It was to be found which of 13 crystals of space group C2/c reaches a band gap of 4.323 eV, within 0.200 eV. For this, the candidates were calculated one at a time with PBEsol, using VASP.

The table below gives the formation energy for each candidate, as obtained in earlier calculations.

| candidate | formation energy (eV/atom) |
|---|---|
| Na2GeO2 | -1.32 |
| LaScO3 | -3.63 |
| SnSeO4 | -0.85 |
| Hf2N2O | -2.33 |
| Sn3SeS2 | -0.45 |
| ZrHfTiN3 | -1.93 |
| KAgSiO3 | -1.85 |
| TaBiO4 | -2.30 |
| CuAg2O3 | -0.32 |
| Ba2ZnO3 | -2.33 |
| KFeSe2 | -0.70 |
| CaSi2O5 | -3.01 |
| Sc2GeO5 | -2.97 |

Among crystals of space group C2/c, earlier results indicate that the band gap is mostly smaller where the formation energy is higher. This served as a guide in the search.

The search was started with TaBiO4, which gave 3.003 eV. Too low a result was obtained, and the next candidate, CaSi2O5, was picked for its lower formation energy of -3.01 eV/atom. Its result is 4.895 eV. A linear estimate from the last two results places the target at a formation energy of about -2.80 eV/atom. The nearest remaining candidate is Sc2GeO5, at -2.97 eV/atom, which gave 4.215 eV. The target of 4.323 eV is met within the tolerance, so this crystal is the one that was sought.